Using PBEsol in GPAW, runs at several settings of the biaxial strain in the (001) plane are made until the mean nearest-neighbour distance of Si6SnC (P-42m) lies within 0.0008 Å of 2.1483 Å. The available settings are limited to -1.5, -1, -0.5 and 0 %.

At 0 %, the first run yields 2.1573 Å.
So far the value is too high. The next setting, -1 %, is chosen on the side indicated by the fact that stretching a crystal usually moves its atoms apart, and it gives 2.1499 Å.
Moving further in the same direction, to -1.5 %, gives 2.1461 Å.
None of the available settings gives a result within the tolerance. The target 2.1483 Å lies between the results of the neighbours -1.5 % and -1 %. The closer one is -1 %, at 2.1499 Å. A linear estimate places the target at about -1.21 %.